**Searching crystals of four elements for a given transverse speed of sound**

Problem: 14 crystals of four elements are candidates for a transverse speed of sound of 4.2 km/s, within 0.1 km/s. We calculate them one by one with PET-OMat-S in UPET 0.3.1.

Known beforehand is the mean atomic mass of every candidate:

| candidate | structure | mean atomic mass (u) |
|---|---|---|
| NiPdPtRu3 | Pmm2 | 110.6 |
| Be2GeSnAs4 | I-4 | 63.6 |
| Ba2MgTeO6 | Fm-3m | 52.3 |
| Zn4CdSe3S2 | I-4m2 | 67.5 |
| VGaCu2Se4 | I-4 | 70.5 |
| Mg3HgSe2S2 | Cm | 61.9 |
| Sc2Al3InN6 | P31m | 30.8 |
| ScFe2RuO6 | R3 | 35.4 |
| V2NiRuSi2 | R3m | 53.0 |
| GaIn4SbAs4 | Imm2 | 95.0 |
| La2AlRuO6 | R-3 | 50.2 |
| Mg2AlCuS4 | I-42m | 33.4 |
| Zn3Hg5SeS7 | P3m1 | 93.9 |
| TiNb2CN2 | P-6m2 | 45.6 |

Guide: in earlier results for crystals of four elements, the transverse speed of sound is mostly lower where the mean atomic mass is higher.

We start with Mg3HgSe2S2: 2.0 km/s. Since the value is too low, Sc2Al3InN6 follows, its mean atomic mass being lower at 30.8 u. It yields 4.2 km/s. This is the crystal sought, found after two runs.